## Which of the crystals of space group P-43m meets the bulk modulus requirement

The goal is a bulk modulus of 38.96 GPa, within 1.00 GPa, and the candidates are 10 crystals of space group P-43m. Calculations with PBE+D3 in CP2K are done for one candidate at a time. Previous calculations provide the volume per atom for all candidates, summarised here.

| candidate | volume per atom (Å³) |
|---|---|
| CuAg3I4 | 33.2 |
| Ga4Sb3P | 27.3 |
| Al4SbAs3 | 24.8 |
| Cd4SeS3 | 26.2 |
| B4SbAs3 | 14.9 |
| Cd3HgTe4 | 35.3 |
| Ga4SbAs3 | 25.0 |
| In4SbAs3 | 30.9 |
| CdHg3Te4 | 35.6 |
| Cd4Se3S | 27.9 |

For crystals of space group P-43m, earlier results indicate that the bulk modulus is mostly lower where the volume per atom is larger. The choice of candidates follows this trend. The first candidate is Al4SbAs3, and its bulk modulus comes out at 64.37 GPa. Since the value is too high, the next choice is In4SbAs3, with a larger volume per atom of 30.9 Å³. The result is 48.45 GPa. From the last two results, a straight line reaches the target at a volume per atom of roughly 34.5 Å³. The remaining candidate closest to this is Cd3HgTe4, at 35.3 Å³, and it gives 39.50 GPa. This crystal meets the requirement, and the search ends here.